Finding the pressure for a target density in AlCo (CsCl type)

The task is to find the pressure that gives AlCo (CsCl type) a density of 6.529 g/cm³. The result may differ from the target by 0.020 g/cm³. Each run uses PET-MAD-S 1.6 in UPET. The only settings that can be computed are 0, 2.5, 5 and 10 GPa.

The search starts at 0 GPa. The result is 6.358 g/cm³.

The current value is too low. From physics, pressure raises the density. The search therefore moves to 2.5 GPa. This run gives 6.455 g/cm³.

A straight line through the two latest runs suggests about 4.4 GPa. The run is made at 5 GPa, the closest available setting. It gives 6.543 g/cm³.

This value is close enough to 6.529 g/cm³. The search ends after three runs.